We look for the biaxial strain in the (001) plane at which BiAsO4 (I4_1/a) has a density of 7.660 g/cm³. A difference of 0.020 g/cm³ is allowed. The runs use PET-MAD-S 1.6+D3(BJ) in UPET. Only a fixed set of settings can be used. These are -2, -1, 0, +1 and +2 %.

At 0 %, the first run gives 7.704 g/cm³.

With the value too high, and knowing that stretching a crystal usually lowers its density, we choose +1 %. This run gives 7.629 g/cm³. So none of the available settings works. The results for the neighbours 0 % and +1 % enclose 7.660 g/cm³, yet both lie outside the tolerance. The nearer one is +1 %, with 7.629 g/cm³. A straight line through both results reaches 7.660 g/cm³ near +0.6 %.